## Searching crystals that contain gallium for a target transverse speed of sound

The goal is a transverse speed of sound of 4.09 km/s, within 0.10 km/s, among 9 crystals that contain gallium. We calculate candidates one by one with PBE in the unnamed code. The table below lists the volume per atom of each candidate from earlier calculations.

```json
[
  {"candidate": "YTaGa6 (I4mm)", "volume per atom (Å³)": 17.936},
  {"candidate": "Sc3Al2GaN6 (R3)", "volume per atom (Å³)": 12.752},
  {"candidate": "GaInCdSe4 (I-4)", "volume per atom (Å³)": 28.370},
  {"candidate": "GaAlN2 (R-3m)", "volume per atom (Å³)": 9.077},
  {"candidate": "GaBPN (P3m1)", "volume per atom (Å³)": 12.027},
  {"candidate": "GaInP2 (R3m)", "volume per atom (Å³)": 23.649},
  {"candidate": "Ba2GaSbO6 (P4/mmm)", "volume per atom (Å³)": 13.756},
  {"candidate": "AlGaPN (P222_1)", "volume per atom (Å³)": 15.528},
  {"candidate": "Ga2InSbAs2 (P3m1)", "volume per atom (Å³)": 27.812}
]
```

Earlier results for crystals that contain gallium show that those with a larger volume per atom mostly have a lower transverse speed of sound. We use this to guide the choice.

1. First comes GaInP2, with a result of 2.98 km/s.
2. The value falls short, and YTaGa6 (volume per atom 17.936 Å³, which is smaller) comes next, giving 2.59 km/s.
3. Contrary to the rule of thumb, the value for YTaGa6 lies further off, so the volume per atom is not the whole story. Since the value is too low, we try GaAlN2, which has a smaller volume per atom (9.077 Å³). It gives 5.37 km/s.
4. From the last two points, a straight line gave about 13.156 Å³ for the volume per atom at the target. Sc3Al2GaN6, with 12.752 Å³, was nearest among those left and gave 4.11 km/s.

This crystal meets the target of 4.09 km/s, so the search ends after four runs.